Among 13 crystals of three elements, which reaches a formation energy of -0.239 eV/atom to within 0.040 eV/atom? SIESTA calculations with vdW-DF-cx, one candidate at a time, will tell. Already available for every candidate is its mean atomic mass:

| candidate | mean atomic mass (u) |
|---|---|
| Zn2In2S5 (R3m) | 57.9 |
| GaCuO2 (Cmmm) | 41.3 |
| Ag3SBr (R3) | 87.1 |
| GaInS2 (R3m) | 62.2 |
| NaCdSb (P4/nmm) | 85.7 |
| SiSn3Pb (R3m) | 118.3 |
| Li2TlSe2 (I4/mmm) | 75.2 |
| GaInSe2 (P3m1) | 85.6 |
| ZrHfCl8 (P-1) | 55.3 |
| MgZn3Se4 (P3m1) | 67.0 |
| Nb2Al3Ni (P6_3/mmc) | 54.2 |
| NiPtMo2 (Pmmm) | 111.4 |
| Pt3Te2Se4 (P3m1) | 128.5 |

In earlier results for crystals of three elements, mean atomic masses and formation energies mostly rise together: a higher mean atomic mass, a higher formation energy. The selection follows this trend.

1. Starting with GaCuO2, the formation energy comes out at -1.179 eV/atom.
2. Since that is too low, GaInSe2, with a higher mean atomic mass of 85.6 u, is next. Result: -0.540 eV/atom.
3. The linear estimate is a mean atomic mass of about 106.5 u. Of the remaining candidates, NiPtMo2 comes closest with 111.4 u, and it gives -0.154 eV/atom.
4. Since that is too high, Ag3SBr, with a lower mean atomic mass of 87.1 u, is next. Result: -0.235 eV/atom.

It meets the target -0.239 eV/atom, and the search ends with this crystal.